# Screening crystals of space group Pmmm by formation energy

Goal: among 10 crystals of space group Pmmm, one with a formation energy of −0.53 eV/atom, within 0.03 eV/atom. The formation energy is calculated per candidate with MACE-MPA-0 in MACE 0.3.16.

Previous calculations provide the mean nearest-neighbour distance of each candidate. The table lists them.

| candidate | mean nearest-neighbour distance (Å) |
|---|---|
| ScAlIn2N4 | 2.218 |
| CoNiPt2 | 2.656 |
| FePd3 | 2.710 |
| TiAl2W | 2.693 |
| HfSi3O8 | 1.813 |
| ScNbH2 | 1.954 |
| Ta3Mo5 | 2.760 |
| Ta2AgAu | 2.830 |
| TiAl2Mo | 2.682 |
| TiMoB4 | 1.961 |

Earlier results for crystals of space group Pmmm suggest a rule. Those with a larger mean nearest-neighbour distance mostly show a higher formation energy, and this steers the choice.

For Ta2AgAu, the first candidate, the calculation gives 0.16 eV/atom. The result exceeds the target. We pick a crystal with a smaller mean nearest-neighbour distance, CoNiPt2 at 2.656 Å, and obtain −0.10 eV/atom. Since the value is above the target, the next choice is ScAlIn2N4, whose mean nearest-neighbour distance is smaller at 2.218 Å. The result is −0.54 eV/atom. This is the crystal the search was looking for.